# Matching a desired electronic permittivity across crystals that contain sodium

Among 15 crystals that contain sodium, we searched for one with an electronic permittivity of 7.27, within 0.20, calculating one candidate at a time with VASP 6.6.1 at the PBEsol level. For each candidate, the table below gives the band gap obtained in earlier calculations.

```
candidate     structure  band gap (eV)
NaSrCO3F          P-6m2          3.553
Na2MgSe2           Ibam          2.082
NaAg2PS4          I-42m          1.516
Na3Cl2F          I4/mmm          4.873
Na2TeO4            Cmcm          2.179
NaTaO2         P6_3/mmc          1.348
K2Na3I5          I4/mmm          3.530
CsRbNa2Be2F8         P3          6.289
Na7LiO4           P-43m          2.149
BaNaNbSnO6        F-43m          3.367
Na3PN2O6           Imm2          2.329
Na4MgCdCl8         P2/m          3.983
NaAgCl2            R-3m          2.384
NaSbO3              R-3          2.788
Na3Lu2YS6          C2/m          2.098
```

Since earlier results for crystals that contain sodium show that a larger band gap mostly goes with a lower electronic permittivity, the candidates are chosen with this in mind.

The first candidate is NaAgCl2, with a calculated electronic permittivity of 3.57.

With the result below the target, we turned to NaAg2PS4, whose band gap of 1.516 eV is smaller, and found 6.18.

Being too low, this led us to a candidate with a smaller band gap, namely NaTaO2 (1.348 eV), for which the calculation gives 7.38.

Since this lies within the tolerance, this crystal is the one that was looked for, and three runs were needed in all.